Among 10 crystals that contain mercury I want to find one with a Young's modulus of 36.49 GPa, within 0.90 GPa. The Young's modulus is computed with PBEsol+D3(BJ) in SIESTA for one candidate after another. Earlier calculations give me the mean nearest-neighbour distance for each candidate, as follows.

| candidate | mean nearest-neighbour distance (Å) |
|---|---|
| HgS (zinc blende) | 2.54 |
| ZnHgSe2 (P-4m2) | 2.50 |
| MgHg3Se2S2 (R3m) | 2.55 |
| Cd3HgSe2S2 (Pmm2) | 2.54 |
| Cd2HgTe3 (P3m1) | 2.77 |
| AlHgAsSe (R3m) | 2.46 |
| HgF2 (fluorite) | 2.36 |
| Cu2HgSnSe4 (I-4) | 2.45 |
| HgTe (wurtzite) | 2.80 |
| HgCdSe2 (P-4m2) | 2.61 |

Earlier results for crystals that contain mercury show that those with a larger mean nearest-neighbour distance mostly have a lower Young's modulus. I use this to guide my choice.

For MgHg3Se2S2, the first candidate, I find 28.50 GPa. That is too low, so I turn to a crystal with a smaller mean nearest-neighbour distance: Cu2HgSnSe4, at 2.45 Å. It gives 46.06 GPa. A linear estimate from the last two runs gives a mean nearest-neighbour distance of about 2.50 Å. The closest candidate still available is ZnHgSe2, at 2.50 Å, and it comes out at 44.60 GPa. The result is too high. The next candidate should have a larger mean nearest-neighbour distance, so I take HgS, with 2.54 Å, and obtain 36.20 GPa. This is near enough to 36.49 GPa, and I take this crystal as the one sought.